Here the question is which of 9 crystals of space group C2/m that contain platinum gives a maximum atomic spin moment of 0.74 μB. A deviation of 0.08 μB is allowed. The maximum atomic spin moment is calculated candidate by candidate, using PBEsol in Quantum ESPRESSO.

We start from known values. Earlier calculations give the density of states near the Fermi level of all candidates, listed here.

```
candidate  DOS within 0.2 eV of the Fermi level (states/eV per atom)
Fe2PdPt                                                          0.8
Co2NiPt3                                                         1.1
Co2NiPt                                                          1.0
Ni2PdPt                                                          1.5
CoPt                                                             1.0
Ni5Pt                                                            1.6
Co2PdPt                                                          1.0
Ni6Pt                                                            1.6
Fe4Ni3Pt                                                         0.6
```

Earlier results for crystals of space group C2/m that contain platinum show a trend. Those with a higher density of states near the Fermi level mostly have a smaller maximum atomic spin moment. This guides the choice.

First comes Co2NiPt. Its result is 1.84 μB.

Too high. The next candidate needs a higher density of states near the Fermi level. That is Ni2PdPt, at 1.5 states/eV per atom. Its result is 0.83 μB.

The result is above the target. A crystal with a higher density of states near the Fermi level is needed. Ni5Pt has a density of states near the Fermi level of 1.6 states/eV per atom, and it gives 0.76 μB.

The search ends here. This crystal is the one sought.